# Finding the right effective hole mass among crystals of three elements

The task is to find, among 11 crystals of three elements, one with an effective hole mass of 0.468 mₑ, give or take 0.040 mₑ. Candidates are calculated one by one with GAM in VASP 6.6.1.

For each candidate, the band gap has already been calculated. Those values are as follows.

```
candidate  structure  band gap (eV)
HfSiO4      I4_1/amd          5.251
SrCa2Te3       P-3m1          1.765
Al7Sb3As4        R3m          0.365
GaIn6P7           R3          1.080
MgPbP2         I-42d          0.657
AlIn4P5        I-4m2          1.372
SrCa2S3        P-3m1          2.705
SrCa2Se3       P-3m1          2.263
Al5Sb3P2         R3m          0.345
AgPN2          I-42d          2.148
ZnGeP2         I-42d          1.608
```

Previous results for crystals of three elements suggest a useful rule: where the band gap is larger, the effective hole mass is mostly larger too. The search makes use of this.

The first candidate is SrCa2S3, with an effective hole mass of 0.579 mₑ.

Since the value is above the target, a crystal with a smaller band gap comes next. SrCa2Se3, whose band gap is 2.263 eV, yields 0.444 mₑ.

That settles it: this is the crystal that meets the target of 0.468 mₑ.